## Screening of films that contain palladium for a target work function

Among 11 films that contain palladium, the one with a work function of 5.70 eV, within 0.05 eV, is sought. The work function is calculated for one candidate at a time with LDA in the unnamed plane-wave code. The mean nearest-neighbour distance of each candidate, known from earlier calculations, is listed in the following table.

\begin{tabular}{lrrr}
\hline
candidate & crystal structure & film & mean nearest-neighbour distance (Å) \\
\hline
Pd2Si(10-10) & P-62m & 16.7 Å & 2.405 \\
NiPdSi2(010) & P2\_1/m & 8.4 Å & 2.262 \\
ThPd2Si2(100) & I4/mmm & 10.4 Å & 2.525 \\
LaPd2As2(100) & I4/mmm & 10.6 Å & 2.582 \\
PdPtSi2(010) & Pmc2\_1 & 5.9 Å & 2.348 \\
NiPdGe2(010) & Pmc2\_1 & 11.9 Å & 2.371 \\
Co3Pd2PtSO5(100) & – & 13 Å, S at the surface & 1.903 \\
Co3Pd2PtSeO5(100) & – & 13 Å, Se at the surface & 1.915 \\
Co2Ni2Pd(110) & I4mm & 5.3 Å & 2.389 \\
Co3Pd2PtO6(100) & C2/m & 6.3 Å & 1.805 \\
Ni4PdSi2Ge(100) & – & 9 Å, Pd at the surface & 2.277 \\
\hline
\end{tabular}

Candidates were chosen with reference to earlier results for films that contain palladium, which show that a larger mean nearest-neighbour distance mostly goes with a smaller work function.

The first candidate is NiPdGe2(010), for which a work function of 4.61 eV is obtained.

As the value falls short of the target, a candidate with a smaller mean nearest-neighbour distance is chosen, namely Co3Pd2PtSO5(100) (1.903 Å), which yields 5.52 eV.

Assuming a linear relation between the last two points, the target corresponds to a mean nearest-neighbour distance of roughly 1.810 Å. Among the candidates left, Co3Pd2PtO6(100) is closest at 1.805 Å, and it yields 5.68 eV.

This crystal is thus the one sought, and no further candidates were calculated. In total, three runs were made.